### Identification of a crystal of prescribed effective hole mass among crystals that contain gallium

The question is which of 12 crystals that contain gallium has an effective hole mass of 0.69 mₑ, within 0.02 mₑ. Candidates were calculated one after another with GLLB-SC using GPAW. Prior to these calculations, the structures were relaxed with PBEsol.

The following table gives the minimum direct gap of the candidates, taken from earlier calculations.

```
candidate     structure  minimum direct gap (eV)
GaP         zinc blende                      3.0
GaAl3N4           P-43m                      5.4
Ga3AlAs4          I-42m                      1.5
Al2GaInO6            R3                      5.5
AlGa3P4           P-43m                      2.7
Ga3P2N               Cc                      2.0
Ga3AsP2            P3m1                      2.2
Al2Ga5InN8        I-4m2                      3.0
Al2GaAs3           Imm2                      2.6
Ga3SbAsP           Imm2                      0.7
GaAgSe2           I-42d                      1.0
AlGaAsP            Pmm2                      2.4
```

In the search, use was made of the tendency, seen in earlier results for crystals that contain gallium, of a larger minimum direct gap to go mostly with a larger effective hole mass.

The search was begun with GaAgSe2, for which 0.21 mₑ was obtained. As the value fell short of the target, AlGaAsP, whose minimum direct gap is larger at 2.4 eV, was calculated next and gave 0.26 mₑ. Too low a result led to the choice of a crystal with a larger minimum direct gap, namely GaP (3.0 eV), which yielded 0.24 mₑ. For GaP, the value departed from the target, showing that the minimum direct gap is not all that matters. The search went on. As the value fell short of the target, GaAl3N4, whose minimum direct gap is larger at 5.4 eV, was calculated next and gave 0.68 mₑ. Since the result corresponds to the target of 0.69 mₑ, this crystal was taken as the one sought.